The task is to find which of 13 crystals of space group P3m1 has an elastic constant C11 of 240.8 GPa, within 4.0 GPa. The elastic constant C11 is computed with EAM in LAMMPS 22 Jul 2025, one candidate at a time. The mean nearest-neighbour distances of the candidates, known from earlier calculations, are as follows:

```
candidate   mean nearest-neighbour distance (Å)
CoCuAu                                   2.5886
Fe2NiAg                                  2.5730
Fe2Co2NiPd                               2.5194
Ti2Cu3Ag                                 2.6755
Co5Ni4Ag                                 2.5001
Ti2Ta                                    2.8253
Ti2CuAg                                  2.7728
Fe2Co5Ni3                                2.5026
Fe2NiPd                                  2.5494
AlCo3Cu4                                 2.5194
NiPd                                     2.5862
Fe3NiPdPt                                2.4437
TiAlAg                                   2.8943
```

For crystals of space group P3m1, previous results indicate that the elastic constant C11 mostly falls as the mean nearest-neighbour distance rises: a larger mean nearest-neighbour distance tends to mean a lower elastic constant C11. The choice of candidate follows this trend. Run 1: Ti2Ta, giving 220.6 GPa. The result falls short, so we pick Ti2CuAg, with a smaller mean nearest-neighbour distance of 2.7728 Å. Its result is 148.1 GPa. Ti2CuAg did not follow the rule of thumb and moved the result away from the target. We continue, keeping in mind that mean nearest-neighbour distance is not the whole story. Since the value is too low, the next choice is Fe2NiPd, whose mean nearest-neighbour distance of 2.5494 Å is smaller. It yields 200.9 GPa. To bring the value up toward the target, we try a smaller mean nearest-neighbour distance. Fe3NiPdPt, at 2.4437 Å, gives 318.2 GPa. Too high. We move to a crystal with a larger mean nearest-neighbour distance, namely AlCo3Cu4 (2.5194 Å), which gives 164.8 GPa. A straight line through the last two results suggests a mean nearest-neighbour distance near 2.4819 Å. Co5Ni4Ag, at 2.5001 Å, is the nearest remaining candidate and yields 242.8 GPa. This is close enough to the target, and the search among the candidates ends here after six runs.